The task in this entry is to find the share of Ge replaced by As at which the lattice parameter a of Ge (diamond) comes to 5.7548 Å, with a tolerance of 0.0007 Å. I use SevenNet-0 in SevenNet 0.13.0. I can only run calculations at the following settings: 0, 1.85, 3.12 and 6.25 %.

I start at 6.25 % and obtain 5.7647 Å. I began at an extreme setting, and the value came out too high. That leaves the settings on a single side, and of these I take 3.12 % next. The result is 5.7578 Å. From the last two runs, a straight line points to about 1.8 %. At 1.85 %, the nearest available setting, the result is 5.7549 Å. With this value inside the tolerance, the search is complete after three runs.